### Searching crystals of space group P1 for a specified longitudinal speed of sound

This search looks for a crystal with a longitudinal speed of sound of 6.6 km/s, within 0.1 km/s, among 9 crystals of space group P1. Each candidate is calculated separately with PBEsol as implemented in VASP. The table below lists the volume per atom of each candidate, taken from earlier calculations.

| candidate | volume per atom (Å³) |
|---|---|
| Ti3GeN4O2 | 15.83 |
| SiGe3N4O2 | 13.35 |
| Mg2AsP7 | 19.78 |
| GeO2 | 19.55 |
| Al2GaInSe6 | 25.57 |
| ZrTiSi2N4O2 | 14.34 |
| MgZnSi2S6 | 21.31 |
| TiSiGeSnO8 | 18.70 |
| Ti2SiGeN4O2 | 14.71 |

For crystals of space group P1, earlier results indicate that the longitudinal speed of sound is mostly lower where the volume per atom is larger. This trend is used to select the next candidate.

The first calculation, for TiSiGeSnO8, gives 3.0 km/s. Since the value falls short of the target, the search moves to a smaller volume per atom and takes SiGe3N4O2 (13.35 Å³). Its result is 6.6 km/s. The result agrees with the target of 6.6 km/s within the tolerance, and this crystal is therefore the one that was sought.